## Search for a target minimum direct gap among crystals that contain indium

Among 10 crystals that contain indium, a crystal is sought whose minimum direct gap equals 1.97 eV, within 0.10 eV. Each candidate is calculated in turn with HSE03 in VASP. The geometries come from an earlier relaxation with LDA. Known values of the mean atomic mass for all candidates appear in the table below.

\begin{tabular}{lr}
\hline
candidate & mean atomic mass (u) \\
\hline
InBN2 (P3m1) & 38.41 \\
GaInN2 (P3m1) & 53.14 \\
ScInCu2O4 (P-3m1) & 43.86 \\
Y3In5N8 (Cmm2) & 59.55 \\
In2AsP (P3m1) & 83.88 \\
InPS4 (I-4) & 45.67 \\
ScInN2 (P3m1) & 46.95 \\
Al3GaIn2N6 (P3m1) & 38.70 \\
InAlN2 (P3m1) & 42.45 \\
Al3In3Sb5As (P3m1) & 92.43 \\
\hline
\end{tabular}

Previous results show a trend within crystals that contain indium: a higher mean atomic mass mostly goes with a smaller minimum direct gap. The search uses this to choose.

1. First in line is In2AsP. Its calculated minimum direct gap is 0.83 eV.
2. A lower mean atomic mass is needed after this low result, and Y3In5N8, at 59.55 u, is calculated next, giving 1.93 eV.

That crystal meets the target of 1.97 eV, and the search stops here.